### Selecting among films with (11-20) faces that contain nitrogen a crystal with a chosen band gap

The task is to find, among 10 films with (11-20) faces that contain nitrogen, a crystal whose band gap is 0.862 eV, allowing a deviation of 0.040 eV. We calculate the candidates one after another with PBEsol in Quantum ESPRESSO 7.5. The following table gives the mean nearest-neighbour distance for every candidate. These values were obtained in earlier calculations.

```
candidate         crystal structure                    film  mean nearest-neighbour distance (Å)
WN(11-20)                   WC type                  14.2 Å                               2.1424
InAlN2(11-20)                     –  8 Å, In at the surface                               1.9177
MgReN2(11-20)              P6_3/mmc                   7.2 Å                               2.0382
AlGaAsN(11-20)                 P3m1                   7.1 Å                               2.0030
VMoN2(11-20)                  P-6m2                   4.2 Å                               1.9000
ScInN2(11-20)                  R-3m                   8.1 Å                               2.1768
AlGaIn2N4(11-20)                R3m                   8.3 Å                               1.9570
B4PN3(11-20)                   P3m1                   6.7 Å                               1.5578
Ga2AsN(11-20)                   R3m                   7.1 Å                               2.0438
ZrTiN2(11-20)                 P-6m2                   7.6 Å                               2.0658
```

Earlier results for films with (11-20) faces that contain nitrogen show that those with a larger mean nearest-neighbour distance mostly have a smaller band gap. We use this trend to guide our choice.

The first candidate is AlGaIn2N4(11-20), with a calculated band gap of 0.624 eV.

Because this is too low, the next run is for VMoN2(11-20), a crystal with a smaller mean nearest-neighbour distance (1.9000 Å). It yields 0.000 eV.

Against our expectation, VMoN2(11-20) takes us further from the target. Evidently the mean nearest-neighbour distance does not determine the result on its own. We are below the target, so we look for a smaller mean nearest-neighbour distance. The choice falls on B4PN3(11-20), with 1.5578 Å, which gives 0.889 eV.

With this result we have found the crystal we were looking for, and no further candidates need to be examined.